## Searching crystals of space group R-3m for one with the wanted formation energy

The question was which of these 11 crystals of space group R-3m reaches a formation energy of −0.574 eV/atom, give or take 0.050 eV/atom. I worked through them one by one with PBE in ABINIT 10.8.3.

Here are the candidates with their mean atomic mass, which I had beforehand:

| candidate | mean atomic mass (u) |
|---|---|
| CaZrBi2 | 137.32 |
| BaMgS2 | 56.44 |
| CaGe2 | 61.78 |
| CaMgS2 | 32.13 |
| K5AuSb2 | 79.50 |
| LiBiO2 | 61.98 |
| CaZrSb2 | 93.71 |
| CaZrP2 | 48.31 |
| CaZrAs2 | 70.29 |
| CsLi6BiO6 | 34.25 |
| TiMo2B6 | 33.85 |

For crystals of space group R-3m, previous results suggest that a higher mean atomic mass tends to mean a higher formation energy, and I picked candidates accordingly. I started with LiBiO2, whose formation energy came out at −1.266 eV/atom. As the last result was too low, the search moved to a higher mean atomic mass and took CaZrSb2 (93.71 u), giving −0.811 eV/atom. That was too low. I tried CaZrBi2 next, with a mean atomic mass of 137.32 u, which is higher, and found −0.558 eV/atom. That makes this the crystal I was after, matching −0.574 eV/atom closely enough.